### Matching a required formation energy within crystals that contain scandium

Target: formation energy of -0.86 eV/atom (tolerance 0.10 eV/atom). Candidates: 9 crystals that contain scandium. Method: PBE, VASP, one candidate per run. Each candidate is listed with its known mean atomic mass.

\begin{tabular}{lr}
\hline
candidate & mean atomic mass (u) \\
\hline
ScMnGa2Ni (P4/nmm) & 59.61 \\
Sc2InBN4 (P2/m) & 33.95 \\
YScAl2O6 (P4/mmm) & 28.38 \\
YSc3Al2N6 (Pm) & 30.15 \\
ScAl2InO6 (R3) & 30.97 \\
ScAl3O6 (P-3m1) & 22.19 \\
ScAlGa4As6 (Cm) & 66.70 \\
ScIn2Fe4Ag2 (P6\_3/mmc) & 79.30 \\
Sc5Mn2Cd4 (Pbam) & 71.30 \\
\hline
\end{tabular}

The choice of the next candidate follows a trend seen in earlier results for crystals that contain scandium: a higher mean atomic mass mostly comes with a higher formation energy. The search starts with ScAl2InO6, which gives -2.70 eV/atom. Since the value is below the target, ScMnGa2Ni is chosen for its higher mean atomic mass (59.61 u). Result: -0.36 eV/atom. This is too high, so a crystal with a lower mean atomic mass is next: Sc2InBN4, with 33.95 u. It gives -0.81 eV/atom. This is the crystal being searched for, and the search ends.